### Locating the strain along [100] under uniaxial stress at which WMo3O12 (Pm) reached the desired band gap

We sought the strain along [100] under uniaxial stress at which WMo3O12 (Pm) had a band gap of 1.229 eV, within 0.040 eV, and answered the question with vdW-DF-C09 in SIESTA. The crystal structures had been relaxed beforehand with rVV10. Calculations could be performed at -1, 0, +1 and +2 %, and at these settings alone.

At 0 %, the first calculation yielded 1.314 eV. The value was too high. Since one run alone did not indicate the direction, a second one followed at +1 %, giving 1.509 eV. The last step had gone the wrong way, so the next run was made on the other side, at −1 %. It gave 1.105 eV. The results for −1 % and 0 %, two neighbouring settings, bracketed the target of 1.229 eV without either lying within the tolerance, so no setting was found. The closest result, 1.314 eV, came from 0 %. A linear estimate put the crossing at about −0.4 %.